The question now is at which biaxial strain in the (0001) plane the density of LiAlPI (P6_3mc) reaches 3.139 g/cm³, to within 0.010 g/cm³. I answer it with PBEsol calculations in GPAW 26.7.0. Keep in mind that the only settings I am able to compute are -2, -1, 0, +1 and +2 %.

I begin at 0 %, which gives 3.088 g/cm³.
So far the result is too low, and I know that stretching a crystal usually lowers its density. That points me to −2 %. It gives 3.193 g/cm³.
A straight line through the last two runs reaches the target at about −1.0 %. The nearest setting available is −1 %, which gives 3.140 g/cm³.
The result lies within the tolerance of the target, so I am done after three runs.